**Searching crystals of three elements for a wanted formation energy**

The question was which of these 12 crystals of three elements has a formation energy of -2.33 eV/atom, give or take 0.10 eV/atom. I ran the candidates one by one with SevenNet-0 in SevenNet 0.13.0.

Here are the candidates with their known mean atomic masses:

```
candidate         mean atomic mass (u)
Zn2PbO4 (Cmmm)                    57.4
HfZn3Al3 (R-3m)                   65.1
AgPtMo2 (Pmm2)                   123.7
ZrGaH3 (Cmcm)                     32.8
YScO3 (Pnma)                      36.4
Rb3AuO2 (R-3c)                    80.9
Zr3TiO8 (R-3m)                    37.5
Ge3Sn2Pb3 (Pm)                   134.6
FeCoNi (P3m1)                     57.8
LiCo6P4 (P-6m2)                   44.0
Co2SiGe (Pmc2_1)                  54.6
Sr3As2O8 (R-3m)                   41.6
```

Among crystals of three elements, a higher mean atomic mass mostly goes with a higher formation energy. That guides the choice here.

First up was Zr3TiO8. The result was -3.19 eV/atom.

The result was below the target. So I went to a higher mean atomic mass and chose FeCoNi (57.8 u). That gave 0.07 eV/atom.

A straight line through the last two results puts the target at a mean atomic mass of about 42.9 u. Of those left, LiCo6P4 comes nearest, at 44.0 u. It gave -0.66 eV/atom.

The value was too high, so the next candidate needed a lower mean atomic mass. Sr3As2O8 has 41.6 u. Its result was -2.31 eV/atom.

This one fits, so I stopped here.